At what thickness of a film with (11-20) faces does the work function of HfB2 (P6/mmm) reach 4.319 eV, within 0.008 eV? We answer this with LDA calculations in SIESTA 5.4.2. The geometry of each crystal was relaxed earlier, using r2SCAN. Pick from 6.3, 7.8, 9.4 and 10.9 Å. Those are the only settings we can run.

We start at 7.8 Å. The result is 4.341 eV. Too high. We do not yet know which way the setting should move. A second run at 10.9 Å gives 4.477 eV.

Wrong direction. We go to the other side, to 6.3 Å, and get 4.314 eV. This is close enough to the target of 4.319 eV, and we stop after three runs.